# The biaxial strain in the (001) plane at which NiAuSn8 (C222) reaches a target density

The question here is which biaxial strain in the (001) plane sets the density of NiAuSn8 (C222) to 8.27 g/cm³, within 0.02 g/cm³, and we answer it with PBEsol calculations in VASP. Calculations are possible at 0, +1, +2 and +3 % and at no intermediate or further settings.

A first calculation at 0 % gives 8.52 g/cm³. The current result is too high. It is known that stretching a crystal usually lowers its density. The search accordingly steps to +1 %, where the value becomes 8.40 g/cm³. Drawing a straight line through the last two results, we expect the target at about +2.1 %. The nearest setting, +2 %, yields 8.30 g/cm³. The last step goes the right way but not far enough, so we continue to +3 % and obtain 8.21 g/cm³. Neither +2 % nor +3 % gives a result within the tolerance, although the target of 8.27 g/cm³ lies between them and no setting exists in between. The nearest result belongs to +2 %, with 8.30 g/cm³, and a straight line through both results meets the target at approximately +2.3 %.